### Ionisation energy screening of sheets that contain platinum against a target value

The aim is to find which of 12 sheets that contain platinum has an ionisation energy of 6.69 eV, to within 0.06 eV. The ionisation energy is calculated for one candidate at a time with r2SCAN in GPAW.

The candidates and their band gap, as obtained in earlier calculations, are tabulated below.

```
candidate    band gap (eV)
Pt2SnTe4S2             1.3
PtS2                   2.0
Pt2SnSe4S2             1.9
Pt2SnTe6               0.5
Pt3Se2S4               1.9
Pt2SnSe6               1.3
PtSnTe4                0.2
ZrPt2Se2S4             1.4
HfPtS4                 1.2
HfPt2SnS8              1.3
TiPt2TeSe4S            0.2
Pt2SnS6                1.7
```

In earlier work on sheets that contain platinum, those with a larger band gap were mostly found to have a higher ionisation energy. Candidates are picked with this in mind.

First to be calculated is Pt2SnTe4S2, with an ionisation energy of 5.56 eV. This is too low, so a crystal with a larger band gap comes next: PtS2, whose band gap is 2.0 eV. It gives 6.66 eV. The result is within tolerance of the target, which identifies this as the crystal sought.